A target lattice parameter a of 2.6831 Å for Si4GeC5 (R3m), within 0.0020 Å, is approached by varying the pressure, with each run computed using rev-vdW-DF2 in VASP 6.6.1. The search was confined to the discrete settings 0, 1.5, 3 and 6 GPa.

The first run, at 0 GPa, gives 2.7142 Å.

The value obtained so far was too high. Since pressure usually shortens the lattice parameters, the search was moved to 1.5 GPa, where 2.7055 Å was obtained.

A straight line through the last two runs reaches the target at about 5.4 GPa. The nearest available setting, 6 GPa, gives 2.6819 Å.

This satisfies the target of 2.6831 Å: at 6 GPa, a value of 2.6819 Å is obtained after three runs.

The following table gives all runs described above, in the sequence in which they were carried out.

```
pressure (GPa)   a (Å)
0               2.7142
1.5             2.7055
6               2.6819
```